Exercise: which of 10 crystals that contain scandium has a volume per atom of 9.52 Å³, within 0.70 Å³? The volume per atom is calculated with vdW-DF-cx in SIESTA, one candidate at a time.

For every candidate we already know the mean atomic mass. The table gives it.

| candidate | structure | mean atomic mass (u) |
|---|---|---|
| ScPdP | half-Heusler | 61 |
| YScO3 | R32 | 36 |
| ScGe2SbTe5 | P3m1 | 106 |
| ScB2N3 | Fmm2 | 18 |
| Sc2AlBi3 | P-6m2 | 124 |
| KScRu2O6 | P4/mmm | 38 |
| ScN | P6_3/mmc | 29 |
| Sc4GeTe7 | P-3m1 | 95 |
| Sc2Ge2S5 | P-3m1 | 44 |
| ScFeBi2O6 | C2/m | 61 |

What do earlier results tell us? For crystals that contain scandium, the volume per atom is mostly larger when the mean atomic mass is higher. We pick candidates with this in mind.

The search begins with ScFeBi2O6, which gives 12.54 Å³. Too high. We move to a lower mean atomic mass and choose Sc2Ge2S5 (44 u). This gives 20.59 Å³. The value for Sc2Ge2S5 went away from the target. The mean atomic mass is clearly not the only factor. The search continues. We are too high. A crystal with a lower mean atomic mass should help. ScN has 29 u and gives 13.29 Å³. Draw a straight line through the last two points. It meets the target near a mean atomic mass of 21 u. The closest remaining candidate is ScB2N3 (18 u). The result is 9.70 Å³. This crystal meets the target of 9.52 Å³. We stop after four runs.